We want the minimum optical phonon frequency of Al2Pt (antifluorite) to be 223.80 cm⁻¹, within 0.80 cm⁻¹. The question is which biaxial strain in the (001) plane gives this. Calculations with PBE in VASP answer it. A calculation is possible at -2, -1, 0, +1 and +2 %, but at no other setting.

At 0 %, the first calculation gives 228.96 cm⁻¹. Too high. With one point we cannot tell which way to move. So we try +2 %. The result is 218.59 cm⁻¹. Draw a straight line through the last two results. It meets the target near +1.0 %. We run at +1 %, the closest setting. The result is 224.01 cm⁻¹. The result lies within the tolerance. We are done after three runs.